### Finding the biaxial strain in the (100) plane at which Ta2O5 (C2/m) reaches a given volume per atom

We seek the biaxial strain in the (100) plane at which Ta2O5 (C2/m) has a volume per atom of 18.77 Å³, to within 0.04 Å³. The volume per atom is calculated with PBE using VASP 6.6.1. Consider only -1, 0, +1 and +2 %, since runs at any other setting are not possible here.

The run at 0 % returns 18.51 Å³.
The current result is too low. It is known that stretching a crystal usually gives it more volume. The search therefore moves to +2 %, which gives 19.04 Å³.
From the last two runs, a linear estimate gives +1.0 %. The run at the nearest setting, +1 %, yields 18.78 Å³.
This meets the target of 18.77 Å³ within the tolerance. The search ends after three runs.

All runs are tabulated below in the order performed.

```
strain (%)  volume per atom (Å³)
0                          18.51
2                          19.04
1                          18.78
```